This workflow searches 9 crystals of space group Pm for a density of 4.488 g/cm³, accepting results within 0.200 g/cm³. Each candidate is calculated in turn with MACE-MPA-0 in MACE 0.3.16.

The table below gives the known mean atomic mass of every candidate.

```
candidate      mean atomic mass (u)
ScAl2GaO6                      26.5
AlGa6InAs8                     72.5
Mg3Zn2CdO6                     34.3
Ba2Sc4ZrTiO12                  39.3
Al2GaInP4                      45.3
Ni2PdPtSi2Ge2                  77.5
Sc2Al3B3N8                     19.7
Fe5CoNi2B8                     33.9
Pb4Te2SeS                     149.4
```

The search draws on a trend seen in earlier results for crystals of space group Pm, where a higher mean atomic mass mostly comes with a higher density.

1. We begin with ScAl2GaO6, which gives 4.059 g/cm³.
2. The last result is short of the target, so the search moves to Mg3Zn2CdO6, which has a higher mean atomic mass (34.3 u). It returns 4.389 g/cm³.

That matches the target within the tolerance, and the search stops.